Among 13 crystals of space group R3m, which one reaches a shear modulus of 67.8 GPa, to within 2.0 GPa? Candidates are calculated one by one with optB88-vdW in SIESTA 5.4.2. Below, the candidates are listed with their mean nearest-neighbour distance, taken from earlier calculations.

| candidate | mean nearest-neighbour distance (Å) |
|---|---|
| ZnSe | 2.472 |
| PdPtS2 | 2.354 |
| AlBP2 | 2.113 |
| InBSbP | 2.227 |
| ZnTe | 2.661 |
| GaBN2 | 1.668 |
| GaInSbP | 2.528 |
| VCu3SeS3 | 2.282 |
| Zn4TeSe3 | 2.492 |
| Al2SeS | 2.423 |
| In2SeS | 2.646 |
| GaBAsP | 2.128 |
| GaInS2 | 2.488 |

Earlier results for crystals of space group R3m show that those with a larger mean nearest-neighbour distance mostly have a lower shear modulus. This guides the choice of the next candidate. The first candidate is Al2SeS, and its shear modulus comes out as 17.9 GPa. The result is below the target. I turn to a crystal with a smaller mean nearest-neighbour distance, AlBP2 (2.113 Å), which gives 70.8 GPa. A linear estimate from the last two results gives a mean nearest-neighbour distance of about 2.131 Å. The closest remaining candidate is GaBAsP (2.128 Å). Its result is 67.8 GPa. With this, the crystal that meets the target of 67.8 GPa is found, and the search ends.